The task is to find the biaxial strain in the (10-10) plane at which the in-plane stress of K3NaCr2O8 (P-3m1) reaches -1.55 GPa, to within 0.10 GPa. Calculations with PBEsol in VASP 6.6.1 are used to answer it. The settings that can be calculated are -2, -1, +1 and +2 %. Values in between cannot be run.

The initial run was made at +1 % and gave 0.63 GPa. The result stands too high, and more stretching needs more tensile stress. On that basis -1 % is chosen next and gives -0.69 GPa.

A straight line through the last two runs reaches the target at about -2.3 %. The nearest available setting is -2 %, which gives -1.49 GPa. The value falls within tolerance, which concludes the search after three runs.